Among 13 crystals that contain chlorine, I'm looking for one whose band gap comes to 4.3 eV, within 0.2 eV. Method: r2SCAN in VASP, one candidate per run. Known mean atomic mass for all candidates:

| candidate | mean atomic mass (u) |
|---|---|
| K2LiScCl6 (Fm-3m) | 34.28 |
| Rb2ZnCuCl6 (P-3m1) | 51.26 |
| Ti4Pb2Cl2O9 (C2/m) | 48.28 |
| Cs2Pb2Br3Cl3 (Fmmm) | 102.63 |
| CaCl2 (Pnnm) | 36.99 |
| LiCdCl3 (cubic perovskite) | 45.14 |
| CsKCl2 (Cmcm) | 60.73 |
| Y4AsClO4 (P2/m) | 53.00 |
| Rb2PtCl6 (Fm-3m) | 64.30 |
| KCl (rock salt) | 37.27 |
| Cs2Cd2Br5Cl (I4/mmm) | 92.56 |
| Rb2LuTlCl6 (P4/mmm) | 76.30 |
| HfCl2 (fluorite) | 83.13 |

Past results on crystals that contain chlorine point one way. A higher mean atomic mass usually comes with a smaller band gap, and that helps decide what to try.

The first run is for Y4AsClO4: 1.3 eV. That's too low, so next is a crystal with a lower mean atomic mass: K2LiScCl6, at 34.28 u. It gives 4.2 eV. That is the one. Finished after two runs.